At which strain along [001] under uniaxial stress does the volume per atom of Zr2HfTiO8 (I-42m) come to 11.19 Å³, within 0.01 Å³? We answer this with PBE calculations in Quantum ESPRESSO 7.5. Runs are available at -1.6, -0.8, 0, +0.8 and +1.6 % and at no other setting.

The search begins at 0 %, which gives 11.26 Å³.

It is known that stretching a crystal usually gives it more volume. As the present result is too high, the search continues with -0.8 % and finds 11.20 Å³. This falls inside the tolerance, and no further run is needed.